This workflow searches 8 crystals that contain tellurium for a maximum zone-centre phonon frequency without LO shift of 274.48 cm⁻¹, accepting results within 10.00 cm⁻¹. Each candidate is calculated in turn with PET-MAD-S 1.6 in UPET. Each candidate's mean atomic mass has already been determined and is shown in the following table.

```
candidate    structure  mean atomic mass (u)
HfTeF2          P4/mmm                    86
Zn6Te5Se          Cmmm                    92
V3Au2TeS6        P-62m                    72
HgCdTe2           P3m1                   142
Cd6TeSe3S2          Pm                    92
WTeS6           P4/mmm                    63
MgCd4Te3Se2      I-4m2                   101
Hg4PTe2Br         Pmm2                   146
```

In earlier results for crystals that contain tellurium, crystals whose mean atomic mass is higher mostly have a maximum zone-centre phonon frequency without LO shift that is lower. This trend steers the search. For the first candidate, WTeS6, the result is 409.88 cm⁻¹. Since the value is too high, MgCd4Te3Se2 is tried next because of its higher mean atomic mass of 101 u. Its result is 276.48 cm⁻¹. This is the crystal the search was looking for, so it ends here.